## Point defects in crystals that contain aluminium: selection by defect formation energy

The search covers 17 point defects in crystals that contain aluminium, with the goal of a defect formation energy of 12.816 eV to within 0.600 eV. Candidates are calculated one by one with PBEsol as implemented in Quantum ESPRESSO 7.5. Values of the outward shift of the neighbours for the candidates are known from earlier calculations and are collected below.

| candidate | crystal structure | defect | mean outward shift of neighbours (Å) |
|---|---|---|---|
| AlGa4InN6 | P3m1 | Al-on-Ga antisite (site 1 of 4), cell of 36 atoms | 0.0 |
| ScAl2N3 | Immm | Sc-on-Al antisite, cell of 30 atoms | 0.1 |
| Al3Ru2 | I4/mmm | Al vacancy (next to 6 Al and 8 Ru), cell of 44 atoms | 0.0 |
| Al8SbAs7 | Pm | Al-on-As antisite (site 6 of 7), cell of 32 atoms | 0.1 |
| YAlO3 | Imma | Y vacancy, cell of 39 atoms | 0.2 |
| Ti2Al5 | R-3m | Al-on-Ti antisite, cell of 28 atoms | 0.0 |
| AlCuTe2 | P-3m1 | Cu vacancy, cell of 35 atoms | 0.0 |
| Al3As2P | P3m1 | P-on-Al antisite (next to 1 As and 3 P), +1.2% biaxial strain in the (0001) plane, cell of 24 atoms | 0.0 |
| LaAlO3 | R-3c | Al vacancy, cell of 39 atoms | 0.1 |
| Sr3AlO | Pm-3m | Al vacancy, cell of 39 atoms | 0.1 |
| Zr2AlC | P6_3/mmc | Zr-on-Al antisite, cell of 32 atoms | 0.0 |
| ScAlIn2O6 | R3 | Al-on-In antisite (site 2 of 2), cell of 40 atoms | -0.2 |
| AlBN2 | R3m | B-on-Al antisite, cell of 52 atoms | -0.2 |
| Ti4Nb3Al9 | P4/mmm | Nb-on-Al antisite (next to 8 Al and 4 Ti), cell of 32 atoms | 0.0 |
| ScAlInN3 | P3m1 | Al-on-In antisite, cell of 24 atoms | -0.1 |
| AlCu | P4/mmm | Al vacancy, +1.5% biaxial strain in the (001) plane, cell of 31 atoms | -0.1 |
| AlGaPN | P3m1 | N vacancy, cell of 35 atoms | 0.0 |

The choice is guided by earlier results for point defects in crystals that contain aluminium, in which a larger outward shift of the neighbours was mostly accompanied by a higher defect formation energy. The search begins with the Zr-on-Al antisite in Zr2AlC, and the calculation gives 0.919 eV. This is too low, so the next candidate should have a larger outward shift of the neighbours: the Y vacancy in YAlO3, with 0.2 Å. It gives 12.859 eV. After two runs, the Y vacancy in YAlO3 is found to meet the target, with a calculated value of 12.859 eV.